### Pressure required for a given lattice parameter b of HfTi3Si4 (Pmmm)

Target: a lattice parameter b of 3.8241 Å for HfTi3Si4 (Pmmm), within 0.0010 Å. Variable: pressure. Method: PET-OMat-S in UPET 0.3.1. The available settings are restricted to 0, 2.5, 5 and 7.5 GPa.

At 7.5 GPa, the first calculation yields 3.8096 Å. 5 GPa is chosen next because the value so far is too low and pressure usually shortens the lattice parameters. It gives 3.8165 Å.

A straight line through the two latest results gives about 2.2 GPa. The nearest setting that can be used is 2.5 GPa. It gives 3.8244 Å. With this result inside the tolerance of the target, the search is complete.